The volume per atom across crystals that contain magnesium and how to hit a target

We search 12 crystals that contain magnesium for a volume per atom of 34.96 Å³, within 0.90 Å³, calculating one candidate after another with PBE+D3(BJ) as implemented in VASP 6.6.1. The mean atomic mass is already known for each candidate and is listed below.

```
candidate      structure  mean atomic mass (u)
MgIn2Se4           I-42d                    81
MgPbSe2            P-6m2                    97
MgCu2        cubic Laves                    50
MgCl2               Ibam                    32
MgAl2Se2S2          R-3m                    43
MgSnO2              Pmm2                    44
Mg4Pb2I11Br           Pm                   110
MgPbSeS             P3m1                    86
CaMgH4O4            C2/m                    13
Mg4SiSnO8          F-43m                    27
MgZnBiSbN4         I-4m2                    60
Mg4I7Br             P3m1                    89
```

The choice is guided by earlier results for crystals that contain magnesium: those whose mean atomic mass is higher mostly have a volume per atom that is larger.

The search opens with MgAl2Se2S2, and its volume per atom is 22.07 Å³.

That is too low, so we turn to a crystal with a higher mean atomic mass: MgPbSeS, whose mean atomic mass is 86 u. It gives 27.07 Å³.

Too low, so a higher mean atomic mass is called for. The next choice is MgPbSe2, at 97 u, and it yields 32.66 Å³.

A linear estimate through the two most recent results gives a mean atomic mass of about 102 u. Of the candidates still available, Mg4Pb2I11Br lies nearest at 110 u, and its result is 35.46 Å³.

This is the crystal we were looking for, so the search stops here.